Among 9 crystals that contain tellurium, a crystal with a minimum direct gap of 0.249 eV, within 0.040 eV, was sought. Candidates were calculated one after another using PBEsol in SIESTA. For each candidate, formation energy was available from earlier calculations and is shown here.

| candidate | structure | formation energy (eV/atom) |
|---|---|---|
| Zn3Te2Se | P3m1 | -0.34 |
| Mg4TeSe3 | Pm-3m | -1.17 |
| Pb5TeS4 | I-4m2 | -0.30 |
| Ge2Bi2Te4Se | Cm | -0.13 |
| Zn4PbTe5 | R3m | -0.21 |
| MgZnTe2 | R3m | -0.53 |
| HgZnTe2 | P-4m2 | -0.19 |
| NaScTeS | R3m | -1.52 |
| Ca2TeSe | R-3m | -1.90 |

In earlier results for crystals that contain tellurium, a smaller minimum direct gap was mostly found where the formation energy was higher. This trend guided the search.

The first candidate was Pb5TeS4, with a minimum direct gap of 0.389 eV. Since the last result exceeded the target, HgZnTe2 was tried next, as its formation energy of -0.19 eV/atom was higher. It gave 0.445 eV. The result for HgZnTe2 did not follow the rule of thumb and moved away from the target. Formation energy was evidently not all that mattered, and further candidates were calculated. Since the last result exceeded the target, Ge2Bi2Te4Se was tried next, as its formation energy of -0.13 eV/atom was higher. It gave 0.228 eV. The tolerance was met with this crystal, and the search ended.